**Finding the biaxial strain in the (100) plane that gives TaWMo2Si8 (Pmmm) a wanted mean nearest-neighbour distance**

The task: find the biaxial strain in the (100) plane at which TaWMo2Si8 (Pmmm) has a mean nearest-neighbour distance of 2.642 Å, to within 0.002 Å. Each run is a PET-OMat-S calculation in UPET. Only the settings -0.75, 0, +0.75 and +1.5 % are available for runs.

At 0 %, the first result is 2.624 Å.

The current value is too low. Since stretching a crystal usually moves its atoms apart, we choose +0.75 %, and the result is 2.634 Å.

A straight line through the last two runs reaches the target at about +1.35 %. The nearest available setting is +1.5 %, which gives 2.643 Å.

That is close enough to 2.642 Å, so we stop.